The target is a mean nearest-neighbour distance of 2.4543 Å for Si3Sn2 (Cm), with a tolerance of 0.0010 Å. We vary the biaxial strain in the (001) plane and calculate each setting with PBEsol in VASP 6.6.1. For this question the available settings are -1, 0, +1 and +2 %. Intermediate values cannot be run.

The search begins at 0 %, with a result of 2.4640 Å. The result so far is too high, and stretching a crystal usually moves its atoms apart. On that basis the search continues with −1 %, which returns 2.4546 Å. The result lies within the tolerance, which completes the search after two runs.